Calculations with r2SCAN, run in the unnamed plane-wave code, were set up to find the thickness of a film with (001) faces at which the mean nearest-neighbour distance of Co3Ni2Pt (I4_1/amd) reached 2.4856 Å, give or take 0.0006 Å. Only a fixed set of settings was available for the simulations: 5.3, 10.5, 15.8 and 21 Å.

Starting at 21 Å, the calculation returned 2.4820 Å. An extreme setting opened the search and produced a value below the target. The next step therefore went the only way left, to 15.8 Å, where the result was 2.4845 Å. The change was in the right direction but too small, so 10.5 Å was tried next and gave 2.4860 Å. The value was within the tolerance of the target, which ended the search after three runs.